Screening of crystals that contain tantalum by formation energy

The task is to find a crystal with a formation energy of -1.64 eV/atom, within 0.06 eV/atom, among 10 crystals that contain tantalum. Calculations run one by one with PBE+D3(BJ) in GPAW.

The following table gives the mean nearest-neighbour distance of each candidate. All values come from earlier calculations.

```
candidate   structure  mean nearest-neighbour distance (Å)
YTaBr3Cl5          P1                               2.4524
YTaBr4Cl4          P2                               2.4692
TaSe2        P6_3/mmc                               2.5955
TaWP2Cl2        P-6m2                               2.5540
TaPF             P3m1                               2.3233
TaAsI           P-6m2                               2.7148
TaReTeS3         P3m1                               2.4800
Ta2NbMoSe8       P3m1                               2.5771
TaBiTe4        Pmn2_1                               2.8233
Zr3TaSe8         P2/m                               2.6405
```

Earlier results for crystals that contain tantalum show a trend. Those with a larger mean nearest-neighbour distance mostly have a higher formation energy. This guides the choice of the next candidate.

1. Starting candidate: TaSe2, with -0.81 eV/atom.
2. The value is too high, so the search moves to a smaller mean nearest-neighbour distance. YTaBr3Cl5 has 2.4524 Å, and its result is -1.69 eV/atom.

This is the crystal that was looked for. The search ends here.